This entry records a search among 11 sheets that contain selenium for one with an electron affinity of 4.18 eV, to within 0.07 eV. Candidates are calculated one after another using LDA in CP2K. Prior to these calculations, all structures had been relaxed using r2SCAN+D3(BJ). The band gap of each candidate is known from earlier calculations and is listed below.

| candidate | form | band gap (eV) |
|---|---|---|
| MoSeS | 4 layers | 0.97 |
| GaSe | 2 layers | 1.38 |
| Mo5Te2Se8 | single layer | 1.40 |
| InSe | 3 layers | 0.66 |
| ScSiSe3 | 4 layers | 1.15 |
| ZrSeS | single layer | 0.52 |
| AgBiP2Se6 | 2 layers | 1.21 |
| Bi2Sb2Te5Se | 3 layers | 0.32 |
| ZrSn3Se8 | 2 layers | 0.20 |
| Sb6Te7Se2 | single layer | 0.64 |
| AlIn3Se4 | single layer | 1.55 |

Earlier results for sheets that contain selenium show that those with a larger band gap mostly have a smaller electron affinity. This trend guides the choice of candidates here. First, InSe was calculated, giving 4.95 eV. The value lies above the target. The next calculation was for AgBiP2Se6, which has a larger band gap (1.21 eV), and the result was 4.30 eV. Drawing a straight line through the previous two results pointed to a band gap of about 1.31 eV. Among those left, GaSe (1.38 eV) was closest. Its result was 4.13 eV. This identifies the crystal in question, and no further candidates were examined.